This search goes through 13 crystals of space group P3m1 to find a maximum zone-centre phonon frequency without LO shift of 295.5 cm⁻¹ within 20.0 cm⁻¹. The calculations use r2SCAN in the unnamed plane-wave code, one candidate at a time. For each candidate, the bulk modulus has been calculated before. These values are summarised in the table that follows.

| candidate | bulk modulus (GPa) |
|---|---|
| Al5GaP3N3 | 122.4 |
| MgZnSe2 | 56.1 |
| GaIn3N4 | 149.0 |
| InAlN2 | 167.8 |
| MgGeN2 | 144.2 |
| CuPdSnSb | 100.7 |
| TiMoN | 247.0 |
| Al2PN | 122.1 |
| Al2CuPt | 139.5 |
| CdHg2Te2Se | 43.0 |
| Cd2HgS3 | 59.9 |
| NbMoSi | 175.1 |
| Al3CuPt | 137.5 |

The choice of candidates is guided by earlier results for crystals of space group P3m1. In these, the maximum zone-centre phonon frequency without LO shift is mostly higher when the bulk modulus is higher.

Starting with Al2PN, the result is 661.0 cm⁻¹. The result is above the target. A lower bulk modulus is chosen next: CdHg2Te2Se, with 43.0 GPa, which gives 157.2 cm⁻¹. Drawing a straight line through the last two results gives a bulk modulus near 64.7 GPa. Cd2HgS3, with a bulk modulus of 59.9 GPa, is the nearest candidate left and yields 290.4 cm⁻¹. At 290.4 cm⁻¹, Cd2HgS3 meets the target of 295.5 cm⁻¹, after three runs.